We sought, among 11 crystals of space group P3m1 that contain selenium, one with a band gap of 0.24 eV, within 0.05 eV. The band gap was calculated for one candidate at a time, using WC in SIESTA 5.4.2.

Below, the candidates are listed together with their formation energy, taken from earlier calculations.

| candidate | formation energy (eV/atom) |
|---|---|
| Cd2HgTe2Se | −0.31 |
| MgPb2Se2S | −0.87 |
| Mg3HgSeS3 | −1.12 |
| Hg2SeS | −0.28 |
| ZnCdTeSe | −0.42 |
| Ca3SiSe | −0.91 |
| CdHgSeS | −0.42 |
| MgHg2Se2S | −0.69 |
| ZnSnTeSe | −0.22 |
| MnHgSeS | −0.32 |
| Zn8Se3S5 | −0.78 |

Among crystals of space group P3m1 that contain selenium, a higher formation energy has mostly gone with a smaller band gap in earlier results. The search was guided by this relation.

For Mg3HgSeS3, the first candidate, the calculated band gap is 1.35 eV. Next, ZnCdTeSe was chosen for its higher formation energy of −0.42 eV/atom, since the previous value was too high. It yields 0.74 eV. With the value above the target, we turned to ZnSnTeSe, whose formation energy is higher at −0.22 eV/atom, giving 0.22 eV. No other candidates were needed, because this crystal meets the target of 0.24 eV within the tolerance.